**Which thickness of a film with (100) faces gives ZrSi (Pnma) the wanted surface energy**

To find the thickness of a film with (100) faces at which the surface energy of ZrSi (Pnma) is 2.386 J/m², within 0.005 J/m², I ran a series of calculations with optB88-vdW in CP2K 2026.2. I should add that I can only run the calculations at 3.5, 6.9, 10.4 and 13.9 Å and at nothing in between.

My starting point was 10.4 Å, and the result there was 2.468 J/m².

Since the result was too high and one point alone gives no direction, I added a run at 3.5 Å, which came out at 2.383 J/m². Since this lies within the tolerance, the search was complete after two runs.